### AlH3 (R-3c): setting the minimum optical phonon frequency by biaxial strain in the (0001) plane

The question is which biaxial strain in the (0001) plane brings the minimum optical phonon frequency of AlH3 (R-3c) to 333.2 cm⁻¹, within 0.6 cm⁻¹. Calculations with MACE-MPA-0 in MACE answer it. Runs are possible only at -2.4, -1.6, -0.8 and 0 %.

Starting at −2.4 % yields 329.5 cm⁻¹.

The first setting lay at the edge of the range. The resulting value was too low. The search could only continue in one direction. It continued with −1.6 %. The value there is 333.0 cm⁻¹.

This is close enough to 333.2 cm⁻¹. The search is complete.